Calculations with PBE in CP2K 2026.2 are used to find the pressure at which YCuSO (Pmm2) has a lattice parameter a of 3.8086 Å, within 0.0100 Å. Runs are possible only at the following settings: 0, 5, 10, 15 and 20 GPa.

At 20 GPa, a value of 3.6921 Å is obtained in the first run. The value obtained so far is too low. Since pressure usually shortens the lattice parameters, 10 GPa was run next, and 3.7745 Å was obtained. A linear estimate from the last two runs places the target at about 5.9 GPa. The run is made at 5 GPa, the nearest available setting, and gives 3.8312 Å. No setting gives a result within the tolerance. The target of 3.8086 Å lies between the results for the neighbouring settings 5 GPa and 10 GPa, but neither is close enough. The closest is 5 GPa, with 3.8312 Å. A straight line between the two results reaches 3.8086 Å at about 7.0 GPa.